HfVN2 (P-6m2): volume per atom against biaxial strain in the (0001) plane

We look for the biaxial strain in the (0001) plane at which HfVN2 (P-6m2) has a volume per atom of 9.741 Å³. A deviation of up to 0.030 Å³ is accepted. Each run is an LDA calculation with GPAW. Runs can be done at -1.2, 0, +1.2 and +2.4 % and nowhere else. Any answer has to come from one of these settings.

We start at 0 %. The result is 9.676 Å³.

The last result is too low. The relevant physics is that stretching a crystal usually gives it more volume. +1.2 % lies on the side this suggests. Its result is 9.842 Å³. The target of 9.741 Å³ lies between the results for 0 % and +1.2 %. These two settings are neighbours. Neither result falls within the tolerance. The nearest is 0 %, at 9.676 Å³. A linear estimate puts the matching setting at about +0.5 %.